## Matching a wanted band gap among crystals that contain bismuth

The search covers 12 crystals that contain bismuth. The goal is a band gap of 3.983 eV, within 0.100 eV. One by one, candidates get an HSE03 calculation in VASP 6.6.1. The crystal structures were relaxed beforehand with a different method, PBE. For each candidate, the table shows its known mean atomic mass.

| candidate | mean atomic mass (u) |
|---|---|
| VBi2SbO8 (P-1) | 60 |
| BaZnBiF (P4/nmm) | 108 |
| Bi2Te3 (Pnma) | 160 |
| CuBiS2 (Pnma) | 84 |
| LaBi (rock salt) | 174 |
| Li6BiAs (P4/mmm) | 41 |
| FeRuBi2O6 (C2/m) | 67 |
| K6BiAs (P4/mmm) | 65 |
| TaBiSe4 (Cmmm) | 118 |
| AlBiAsP (Pmm2) | 85 |
| Ta4AgBiO12 (P-1) | 68 |
| LiTi2BiO6 (Pmm2) | 41 |

Among crystals that contain bismuth, a higher mean atomic mass mostly goes with a smaller band gap, according to earlier results. The search uses this to pick the next candidate. The first candidate is Bi2Te3. Its band gap comes out at 0.870 eV. That falls short. Next is K6BiAs, whose mean atomic mass is lower at 65 u. The calculation yields 0.611 eV. The rule of thumb fails for K6BiAs. Its result lies further off. Clearly the mean atomic mass is not the only factor, so the search goes on. To bring the value up, we need a lower mean atomic mass. LiTi2BiO6 has 41 u and gives 3.946 eV. That matches the target of 3.983 eV. The search ends here, after three runs.